**Finding the biaxial strain in the (001) plane that gives Ba4BiSb (I4mm) a target volume per atom**

We want the volume per atom of Ba4BiSb (I4mm) to come to 43.27 Å³, give or take 0.10 Å³, and we look for the biaxial strain in the (001) plane that does this. Each run is an r2SCAN calculation in GPAW. Our choice is restricted to -3, -2, -1 and 0 %, because these are the only settings at which a run can be done.

The starting run at 0 % comes out at 44.89 Å³.

At this point the value is too high. Recall that stretching a crystal usually gives it more volume. Following this, we move to -2 %, which gives 43.52 Å³.

That step helped but did not reach the target, so we continue to -3 % and get 42.84 Å³.

Neither -3 % nor -2 % comes within the tolerance, although the target of 43.27 Å³ lies between their results. The closest is -2 %, with 43.52 Å³. A straight line between the two results reaches 43.27 Å³ at about -2.4 %.